**Adjusting share of Si replaced by C to reach a target lattice parameter b for Si3Ge4Sn3 (R3m)**

The question is which share of Si replaced by C brings the lattice parameter b of Si3Ge4Sn3 (R3m) to 3.7680 Å, within 0.0200 Å. It is answered by PBEsol calculations carried out with GPAW. Runs are available at 0, 16.7, 50, 83.3 and 100 % and at no intermediate or further settings.

At 0 %, the first calculation gives 4.1538 Å.

The first run used a setting at one end of the available range, and the result was too high. Only settings on one side are therefore left, and 16.7 % was run next. It gave 4.0788 Å.

A linear estimate from the last two results gives about 86 %. The closest setting that can be used is 83.3 %, and it gives 3.7610 Å.

This is sufficiently close to the target of 3.7680 Å, so the search ends after three runs.